# Finding a target effective hole mass among crystals that contain silicon

Among 10 crystals that contain silicon, we looked for one with an effective hole mass of 0.4 mₑ, within 0.1 mₑ. The effective hole mass was calculated with PBE in GPAW 26.7.0, candidate by candidate. A prior relaxation with PBEsol supplied the crystal structures. Each candidate had a band gap from previous calculations. These values are listed below.

| candidate | band gap (eV) |
|---|---|
| Si6GeSn3C2 (P3) | 0.60 |
| HfSi2GeO8 (I-4m2) | 1.61 |
| HfSi4C5 (I-4) | 1.80 |
| SiGeSn2O8 (Pmmm) | 1.11 |
| Si3SnC4 (Amm2) | 0.85 |
| Si2GeSnO8 (Immm) | 2.51 |
| ZnCdSiO4 (Imma) | 1.59 |
| SiGe2SnO8 (Cmm2) | 1.77 |
| ZrSiO4 (I4_1/amd) | 4.74 |
| ZnSiN2 (R-3m) | 2.31 |

Among crystals that contain silicon, a larger band gap had mostly gone with a larger effective hole mass in earlier results. We used this to choose.

We started with SiGeSn2O8. It gave 1.7 mₑ.

The result was above the target. We chose Si6GeSn3C2, whose band gap was smaller at 0.60 eV. It gave 0.3 mₑ.

That result lay within the tolerance. This was the crystal looked for, found after two runs.